## Crystals of three elements with a prescribed maximum zone-centre phonon frequency without LO shift

Calculations with LDA in SIESTA 5.4.2, one candidate at a time, are to find which of 15 crystals of three elements has a maximum zone-centre phonon frequency without LO shift of 616.5 cm⁻¹ within 30.0 cm⁻¹.

Already known for each candidate is the mean atomic mass, listed as follows.

```
candidate  structure  mean atomic mass (u)
MgMnTe2         P3m1                 83.61
LiYCu4         F-43m                 58.34
AlPbTe          R-3m                120.59
LiGePb      P6_3/mmc                 95.59
LiTaO3           R3c                 47.18
NaLiSe        P4/nmm                 36.30
GeTeSe          P3m1                 93.07
HgCdTe2         P3m1                142.05
LiBiO3          R-3c                 52.78
Sc2CN           R-3m                 28.98
AgPbB       P6_3/mmc                108.63
In3As2P        I-4m2                 87.55
TaAlRu2      Heusler                102.52
TiSnH6         Fm-3m                 21.58
BaInP       P6_3/mmc                 94.37
```

Since earlier results for crystals of three elements mostly pair a higher mean atomic mass with a lower maximum zone-centre phonon frequency without LO shift, the search is steered accordingly.

First, BaInP is calculated, giving 233.6 cm⁻¹. Since the result is too low, LiYCu4 is taken next, with its lower mean atomic mass of 58.34 u. It gives 357.0 cm⁻¹. The result is too low, which points to a lower mean atomic mass. The next candidate is therefore NaLiSe, with a mean atomic mass of 36.30 u, and it gives 395.6 cm⁻¹. This result is too low, so a crystal with a lower mean atomic mass is taken next: TiSnH6, with a mean atomic mass of 21.58 u. It gives 1673.9 cm⁻¹. A linear estimate from the last two results places the target near a mean atomic mass of 33.76 u. The closest remaining candidate is Sc2CN (28.98 u), which gives 627.1 cm⁻¹. The result meets the target of 616.5 cm⁻¹ within the tolerance, so this is the crystal sought.